Task: among 11 crystals of three elements, find one with a bulk modulus of 170.0 GPa, within 7.0 GPa. Method: PBEsol. Program: Quantum ESPRESSO. One candidate per run. For each candidate, earlier calculations provide the mean nearest-neighbour distance. These values are listed below.

```
candidate     structure  mean nearest-neighbour distance (Å)
CaCuO2           P4/mmm                               2.0518
Sc2AlN3          I4/mmm                               2.0925
Al2GaN3           P-3m1                               2.0434
Al2NiOs          P4/mmm                               2.5430
K2HF             P4/mmm                               2.6938
KAsS2              R-3m                               2.7214
Al2NiMo         Heusler                               2.5876
Pb2TeSe          P4/mmm                               3.1358
VRuSb      half-Heusler                               2.5867
Y2SeS            P4/mmm                               2.7885
Zr2CN4            P-3m1                               1.7250
```

Among crystals of three elements, a larger mean nearest-neighbour distance mostly goes with a lower bulk modulus, according to earlier results. We use this to choose the next candidate. The first candidate, K2HF, gives 23.6 GPa. The result is too low. Next is a crystal with a smaller mean nearest-neighbour distance: Al2GaN3, with 2.0434 Å. It gives 253.4 GPa. Too high. So the next candidate has a larger mean nearest-neighbour distance. This is Al2NiOs, at 2.5430 Å. Result: 212.0 GPa. This is too high. The next choice is Al2NiMo, whose mean nearest-neighbour distance is larger, at 2.5876 Å. It gives 167.8 GPa. The result is within the tolerance. This crystal is the answer. The search took four runs.